Search among crystals that contain gallium for a target minimum direct gap

Calculations with HSE06 in VASP are made for one candidate after another, to find which of 10 crystals that contain gallium has a minimum direct gap of 1.160 eV within 0.070 eV. Before these calculations, the structures were relaxed with PBE+D3(BJ), which is not the method used here.

The following table lists the mean atomic mass of each candidate, which is already known.

\begin{tabular}{lrr}
\hline
candidate & structure & mean atomic mass (u) \\
\hline
GaS & P6\_3mc & 51 \\
Ga2TeSe & P-3m1 & 87 \\
AlGaO3 & R3m & 29 \\
GaInSe2 & P-3m1 & 86 \\
GaInTe2 & P-3m1 & 110 \\
GaInS2 & P-3m1 & 62 \\
GaSe & R3m & 74 \\
GaCuBr4 & P2/m & 75 \\
GaInSe2 & P-6m2 & 86 \\
Ga2TeS & P-6m2 & 75 \\
\hline
\end{tabular}

Among crystals that contain gallium, a higher mean atomic mass has in earlier results mostly gone with a smaller minimum direct gap. The search makes use of this. The calculation for GaInSe2 (P-6m2), the first candidate, gives a minimum direct gap of 1.290 eV. This is too high, so a crystal with a higher mean atomic mass is taken next: Ga2TeSe, whose mean atomic mass is 87 u. It gives 1.147 eV. With 1.147 eV, Ga2TeSe meets the target of 1.160 eV. In all, two runs were made.